### Tuning the maximum zone-centre phonon frequency without LO shift of Ga2Cu2Se3S (C2) by pressure

Aim: find the pressure at which Ga2Cu2Se3S (C2) has a maximum zone-centre phonon frequency without LO shift of 343.03 cm⁻¹, within 1.00 cm⁻¹. The runs use PBEsol in the unnamed plane-wave code. For reference, the available settings are 0, 1, 2, 3 and 4 GPa, and no others.

A first calculation at 0 GPa comes out at 322.24 cm⁻¹. Value too low on the first run, at the limit of the range. With only one side left to try, 2 GPa is the obvious next step. It returns 336.27 cm⁻¹.

By a linear estimate the target sits at about 3.0 GPa, so the next run is at the nearest available setting, 3 GPa. Result: 342.96 cm⁻¹. That is within the tolerance of the target, so the search stops here after three runs.

Summary of the runs, in chronological order:

```
pressure (GPa)  max. phonon at Γ, no LO shift (cm⁻¹)
0                                             322.24
2                                             336.27
3                                             342.96
```